Which of 9 crystals of space group R3m has a band gap of 1.678 eV, within 0.090 eV? To answer this, we calculate the band gap of one candidate after another with PBEsol in FLEUR. Before these calculations, the structures were relaxed with a different method, LDA. The known values of the mean atomic mass for the candidates are given in the following table.

| candidate | mean atomic mass (u) |
|---|---|
| ZnCdTeSe | 96.1 |
| GeS | 52.3 |
| BaTiO3 | 46.6 |
| RbKIBr | 82.8 |
| TaCo3CuW | 100.9 |
| TaWN | 126.3 |
| Al4SbAs2P | 51.3 |
| Pt4Si3Ge | 117.2 |
| K2TaNbO6 | 44.8 |

The choice is guided by a tendency seen in earlier results for crystals of space group R3m: a higher mean atomic mass mostly goes with a smaller band gap. The first candidate is Al4SbAs2P. Its band gap comes out as 0.314 eV. Since the value is too low, the next candidate should have a lower mean atomic mass. We choose K2TaNbO6 (44.8 u), which gives 2.189 eV. A straight line through the last two results puts the target at a mean atomic mass of about 46.6 u. Of the remaining candidates, BaTiO3 comes nearest (46.6 u), and it gives 2.153 eV. Consider what the calculations have established. By the guiding rule and the values already obtained, the sought crystal ought to have a mean atomic mass lying between 46.6 u and 51.3 u. Among the candidates not yet examined, none does. The search therefore finds no crystal, and the nearest result remains 2.153 eV for BaTiO3.